The aim is to find which of 10 crystals of three elements has a Young's modulus of 103.25 GPa, to within 7.00 GPa. The Young's modulus is calculated for one candidate at a time with PBEsol in Quantum ESPRESSO.

Each candidate's mean nearest-neighbour distance is already known from earlier work and is given in the table below.

```
candidate         mean nearest-neighbour distance (Å)
MgCdS2 (R3m)                                     2.47
Cu6AuPt (Fm-3m)                                  2.60
La3PbC (Pm-3m)                                   2.80
ZnBeO2 (Pmn2_1)                                  1.72
Cs3NaI4 (Pm-3m)                                  3.72
CsGeCl3 (R3m)                                    2.69
BaPb3Te4 (Pm-3m)                                 3.29
LiSbSe2 (R-3m)                                   2.80
HfTiH4 (P4/mmm)                                  1.94
SiCO4 (F-43m)                                    1.41
```

Among crystals of three elements, a larger mean nearest-neighbour distance has mostly gone with a lower Young's modulus in earlier results. The search uses this to pick the next candidate.

1. The search starts with ZnBeO2, which gives 200.82 GPa.
2. Since this lies above the target, the next candidate is Cu6AuPt, with a larger mean nearest-neighbour distance of 2.60 Å. It gives 190.21 GPa.
3. The value is above the target. The next candidate has a larger mean nearest-neighbour distance: BaPb3Te4, at 3.29 Å, which gives 53.13 GPa.
4. The result falls short of the target, so a crystal with a smaller mean nearest-neighbour distance is needed. La3PbC, with 2.80 Å, gives 103.31 GPa.

The search is complete after four runs, as this is the crystal sought.